For In5SbP4 (I-4m2), the task is to tune the strain along [100] under uniaxial stress until the volume per atom is 28.08 Å³ to within 0.02 Å³. The calculations were done with GFN1-xTB in tblite. Runs are limited to -2, -1, 0, +1 and +2 %, and no other settings are available.

First run: 0 %, giving 27.94 Å³. As the value is too low and stretching a crystal usually gives it more volume, the search shifts to +2 %. That run gave 28.11 Å³. With the target bracketed by 0 % and +2 %, the next setting is +1 %, between them. That gives 28.03 Å³. That's where the search stops, with no setting inside the tolerance. The target, 28.08 Å³, lies between what +1 % and +2 % give, and those two are neighbours. +2 % is the closer of the pair at 28.11 Å³, and linear interpolation puts the crossing near +1.6 %.